The target is a volume per atom of 17.6 Å³, with a tolerance of 0.6 Å³. There are 11 crystals that contain tin to choose from. Each volume per atom comes from an LDA calculation in GPAW.

Each candidate has a known mean atomic mass. These values are listed here.

```
candidate         mean atomic mass (u)
Pd4Ge2SnPb (Cc)                    112
SnPb (P4/mmm)                      163
Sn3N4 (Fd-3m)                       59
GeSn2Te3 (P-3m1)                   115
Au3Sn (P-6m2)                      177
SiSn (C2/m)                         73
Si2Sn (P3m1)                        58
SrNiSnH (P4/nmm)                    67
GeSnTe2 (P4/mmm)                   112
SnO2 (fluorite)                     50
SnGeSiC (P3m1)                      58
```

Candidates are chosen with one trend in mind. In earlier results for crystals that contain tin, those with a higher mean atomic mass mostly show a larger volume per atom. For SnPb, the first candidate, the volume per atom is 27.4 Å³. The value is too high. The next crystal, Pd4Ge2SnPb, has a lower mean atomic mass of 112 u. The result is 17.3 Å³. The result is within the tolerance of the target. This crystal is the answer, found after two runs.